### Matching a wanted Young's modulus within crystals that contain molybdenum

Among 11 crystals that contain molybdenum, I looked for one with a Young's modulus of 456.1 GPa, within 8.0 GPa. I calculated the Young's modulus with PET-MAD-S 1.6 in UPET 0.3.1, one candidate at a time.

From earlier calculations I already have the formation energy of every candidate. They are listed here:

```
candidate  structure  formation energy (eV/atom)
PtWMo2          Amm2                      -0.018
AlMo6Ge         Pm-3                      -0.208
WMoSi4        P4/nmm                      -0.390
W2MoN3         P-62m                      -0.280
NbMoN2         P-31m                      -0.858
W2MoSi5Ge         Cm                      -0.278
NbMo2N3        P-6m2                      -0.724
Nb2Mo3N5       P-6m2                      -0.789
WMo3N4          P2/m                      -0.465
NbPtMo2     P4_2/mmc                      -0.229
Al3Mo4        P6/mmm                      -0.129
```

The choice of candidates follows earlier results for crystals that contain molybdenum: there, those whose formation energy is higher mostly have a Young's modulus that is lower.

I started with NbPtMo2, whose Young's modulus came out as 183.7 GPa.

To bring the value up, I turned to a crystal with a lower formation energy. That was NbMoN2, at -0.858 eV/atom, which gave 453.9 GPa.

With this result within the tolerance, the search is over after two runs, and this is the crystal I was after.